# Finding the share of Al replaced by Ga at which AlAs (zinc blende) has the wanted lattice parameter a

The question for AlAs (zinc blende) is at which share of Al replaced by Ga its lattice parameter a reaches 5.7431 Å, within 0.0010 Å. We answer it with PBE calculations in GPAW. Only the settings 0, 25, 50 and 75 % are available for runs.

Our first calculation was done at 75 %. It gives 5.7589 Å.

The first run already used the setting at the end of the range, and its value came out too high. Only settings on one side remain, so the next run used 50 %, which gave 5.7512 Å.

A straight line through the last two runs reaches the target at about 24 %. The nearest setting available is 25 %, and it gives 5.7435 Å.

That meets the target of 5.7431 Å within the tolerance, which ends the search after three runs.